The aim here is to find the biaxial strain in the (10-10) plane at which Au5Sn (R32) has a density of 16.64 g/cm³ to within 0.01 g/cm³. We address this with r2SCAN in VASP. Runs are available at -0.8, 0, +0.8 and +1.6 % and at no other settings.

At 0 %, the starting point, the result is 16.58 g/cm³. The value so far is too low. Since stretching a crystal usually lowers its density, the next run moved to -0.8 %, which gave 16.64 g/cm³. This is close enough to 16.64 g/cm³ to satisfy the tolerance, and the search stops at this point.